Aim: find the biaxial strain in its plane at which ZrHfSe2S2 (single layer) has a mean nearest-neighbour distance of 2.6023 Å, within 0.0020 Å. The runs use PBE in CP2K. Worth bearing in mind that runs are limited to -2, -1, 0, +1 and +2 %.

The first run, at 0 %, gives 2.5937 Å. Current result too low. Physically, stretching a crystal usually moves its atoms apart. That points towards +1 %, which returns 2.6016 Å. That is within the tolerance of the target, so the search stops here after two runs.